This entry records the search for the share of Zn replaced by Cd at which the band gap of Zn4TeSe2S (P-42m) reaches 1.31 eV, within 0.03 eV. Each run is an rSCAN calculation performed in VASP. The calculations start from structures that had already been relaxed at the r2SCAN level. Calculations are available only at the following settings: 0, 25, 50, 75 and 100 %.

The initial setting is 75 %, and the corresponding result is 1.01 eV. The value is too low, and one run alone does not indicate how the setting should change. A second calculation at 50 % yields 1.06 eV. The last step moved the value in the right direction but not far enough, so the next run is made further on, at 25 %. It gives 1.30 eV. With this result inside the tolerance, the search is complete after three runs.